Among 10 crystals of space group Amm2, one with a minimum optical phonon frequency of 62 cm⁻¹ (tolerance 4 cm⁻¹) is wanted. Candidates are calculated singly with PET-OMAD-S in UPET. For each candidate, the bulk modulus is already known from previous calculations:

```
candidate,bulk modulus (GPa)
ZrTi2VN2,208.40
ZrNb3CN3,265.55
Si7Sn,78.83
KBC7,99.49
TiW2CN2,319.75
Sc2Zn2CdPt,106.50
Cu3AgPt2,174.04
HfTaNb4N6,285.82
TiAl4W,123.10
Ta2Ru3MoSi3,246.38
```

The choice of candidate follows a trend seen in earlier results for crystals of space group Amm2: a higher bulk modulus mostly comes with a higher minimum optical phonon frequency.

First, HfTaNb4N6 is calculated, giving a minimum optical phonon frequency of 131 cm⁻¹. The result is above the target. We move to a lower bulk modulus and try TiAl4W (123.10 GPa), which gives 150 cm⁻¹. This runs against the rule of thumb. The result for TiAl4W lies further from the target, so the bulk modulus does not tell the whole story. Since the value is too high, we choose KBC7, whose bulk modulus is lower at 99.49 GPa. The result is 63 cm⁻¹. The search therefore ends here, with this crystal as the one sought.